The aim is to find the strain along [100] under uniaxial stress at which the transverse strain of Sr2CuWO6 (I4/m) comes to 1.146 %, within 0.100 %. Calculations with PBE in VASP 6.6.1 are used for this. The available settings are limited to -3, -1.5, +1.5 and +3 %, and no runs can be made at other values.

The first run, at +1.5 %, gives -0.682 %. It is known that a crystal that is stretched in one direction usually shrinks across it. With the current value too low, this points to -3 % as the next setting, which gives 1.158 %. Since this is within the tolerance, the search is closed, having taken two runs in total. An interpolation between the runs places the exact target of 1.146 % at about -2.97 %.